**Li2NbBiO6 (P4/m): setting the volume per atom by way of the pressure**

For Li2NbBiO6 (P4/m), where does the volume per atom hit 11.687 Å³, to within 0.050 Å³, as we vary the pressure? We find out with r2SCAN in VASP 6.6.1. Now, runs can be done at 0, 4, 8 and 16 GPa, but not at any other setting.

The first run is at 0 GPa, and it comes out at 12.037 Å³. The value so far is too high, and since pressure lowers the volume per atom, the next setting to try is 8 GPa, which gives 11.444 Å³. Drawing a straight line through the last two points puts the target near 4.7 GPa, so we go to 4 GPa, the closest available setting, and get 11.721 Å³. This lands close enough to 11.687 Å³, so we are done after three runs.